The question is which of 11 crystals of space group C2 has a band gap of 1.14 eV, within 0.20 eV. The band gap is calculated with HSE06@PBE in GPAW, one candidate at a time. The calculations start from structures relaxed earlier with PBEsol. The mean atomic mass of each candidate is already known and is listed below.

```
candidate	mean atomic mass (u)
ZnHgSnSe2S2	87
MgZn4CdO6	41
AlIn4SbAs2P2	82
Al2Ga2SbAsP2	57
Mg3ZnGe4O12	31
Zn2BeHgTe4	106
HfSi2O6	37
Si3SO8	20
HfSi5Ge6	63
Na3LiH8N4	9
ZnIn4CdSe8	91
```

The choice is guided by earlier results for crystals of space group C2, in which the band gap is mostly smaller where the mean atomic mass is higher.

The first candidate is Na3LiH8N4, with a band gap of 3.49 eV. Since the result lies above the target, the next candidate should have a higher mean atomic mass. The choice is MgZn4CdO6 (41 u), giving 2.44 eV. Drawn through the last two results, a straight line meets the target at a mean atomic mass of about 81 u. Nearest among those left is AlIn4SbAs2P2, at 82 u. It yields 1.04 eV. This is the crystal in question, and no further candidates need be examined.